For In2O3 (Ia-3), we look for the biaxial strain in the (001) plane that gives a minimum direct gap of 0.910 eV within 0.010 eV. Each run is a calculation with PBEsol in Quantum ESPRESSO. Runs are available at -2.4, -1.2, 0, +1.2 and +2.4 % and at no other settings.

Starting at 0 %, the value comes out as 1.079 eV. The value is above the target, and one run alone does not indicate the direction of change. A second run at +2.4 % gives 0.908 eV. Since this is within the tolerance, the search is complete. Exactly 0.910 eV would be expected at about +2.37 %, by interpolation between the runs.